To find the strain along [1-100] under uniaxial stress that brings the uniaxial stress of Ga2TeSe (P-6m2) to 0.62 GPa, within a tolerance of 0.10 GPa, a sequence of PBE+D3(BJ) calculations was run with VASP 6.6.1. It should be kept in mind that the available settings are limited to -1.6, -0.8, +0.8 and +1.6 %.

A calculation at -1.6 % provides the starting value of -1.21 GPa. The result so far was too low, and since more stretching needs more tensile stress, the next run used -0.8 %, which gave -0.60 GPa. Drawing a straight line through the last two points suggests roughly +0.80 %, so the run is made at the nearest setting, +0.8 %, which yields 0.57 GPa. This value is within the tolerance of the target, so no further runs were needed, and the search was complete after three runs.